The biaxial strain in its plane that gives MoTeSe (single layer) a chosen minimum direct gap

The task is to find a biaxial strain in its plane for MoTeSe (single layer). At that biaxial strain in its plane, the minimum direct gap should be 1.20 eV, within 0.02 eV. Calculations with PBEsol in VASP answer this. The settings at which a calculation may be performed are restricted to -2.4, -1.2, 0, +1.2 and +2.4 %.

The first run is at 0 %. It gives 1.41 eV. This is too high. One run does not show which way to go. So the second run is at -1.2 %. It gives 1.53 eV.

A linear estimate from the last two runs points to about +2.1 %. The run at +2.4 % is the nearest possible. Its value is 1.19 eV. The target is met within the tolerance. That ends the search after three runs.